We look for a crystal with a band gap of 1.92 eV, give or take 0.08 eV, among 12 films that contain aluminium. Each candidate is calculated in turn with LDA in Quantum ESPRESSO. The candidates and their mean nearest-neighbour distance, as known from earlier calculations, are these:

| candidate | crystal structure | film | mean nearest-neighbour distance (Å) |
|---|---|---|---|
| AlCo(110) | CsCl type | 3.9 Å | 2.4269 |
| YScAl2N4(110) | – | 8 Å, Y at the surface | 2.0414 |
| ScAlN2(11-20) | R3m | 8.1 Å | 1.8962 |
| AlRu(110) | CsCl type | 8.4 Å | 2.5441 |
| Zr2AlC(11-20) | P6_3/mmc | 8.2 Å | 2.2940 |
| Al3InO6(0001) | – | 9 Å, In at the surface | 1.8229 |
| AlSb(110) | zinc blende | 10.8 Å | 2.6306 |
| GaAlP2(100) | P-4m2 | 13.4 Å | 2.3258 |
| Sc2AlN3(001) | Cmcm | 4.3 Å | 2.0328 |
| Sc2AlIn3N6(010) | C2/m | 14.3 Å | 2.1223 |
| Al2Ru(111) | antifluorite | 13.3 Å | 2.4487 |
| TiAl2(001) | I4_1/amd | 12.0 Å | 2.6826 |

In films that contain aluminium, as earlier results show, the band gap mostly decreases as the mean nearest-neighbour distance becomes larger. This served as our guide in the search.

First we calculate Sc2AlN3(001) and obtain 0.99 eV. To bring the value up, we take Al3InO6(0001), which has a smaller mean nearest-neighbour distance (1.8229 Å). This gives 2.03 eV. A linear estimate from the last two results gives a mean nearest-neighbour distance of about 1.8451 Å. The closest remaining candidate is ScAlN2(11-20), at 1.8962 Å. It gives 1.92 eV. This crystal therefore meets the requirement, which completes the search after three runs.